Calculations with PET-MAD-S 1.6+D3(BJ), performed in UPET, are used to determine the biaxial strain in the (0001) plane at which the volume per atom of Na3LiS4 (P-3m1) equals 19.09 Å³ to within 0.08 Å³. Calculations are available only at the following settings: -2.4, -1.2, 0, +1.2 and +2.4 %.

At 0 %, the initial calculation yields 19.85 Å³. The result up to this point is too high. Given that stretching a crystal usually gives it more volume, the setting -2.4 % is examined next. It gives 19.06 Å³. This is within the tolerance around the target, and no further runs are needed. The search required two runs in total.